## Biaxial strain in the (0001) plane required for a given Fermi velocity of Ag (P6_3/mmc)

Calculations with LDA in VASP 6.6.1 are used to find the biaxial strain in the (0001) plane that gives Ag (P6_3/mmc) a Fermi velocity of 13.46 ×10⁵ m/s, with a tolerance of 0.01 ×10⁵ m/s. All structures used here had previously been relaxed with PBEsol. Runs are available at -1.2, 0, +1.2 and +2.4 % and at no intermediate or further settings.

Starting at +2.4 %, the calculated value is 13.43 ×10⁵ m/s.
With the first run at the edge of the range giving too low a value, the search could only move in one direction. 0 % was therefore used next and gave 13.54 ×10⁵ m/s.
Drawing a straight line through the last two points puts the target near +1.7 %. The run at +1.2 %, the nearest available setting, gives 13.46 ×10⁵ m/s.
This is sufficiently close to the target of 13.46 ×10⁵ m/s, so the search ends after three runs.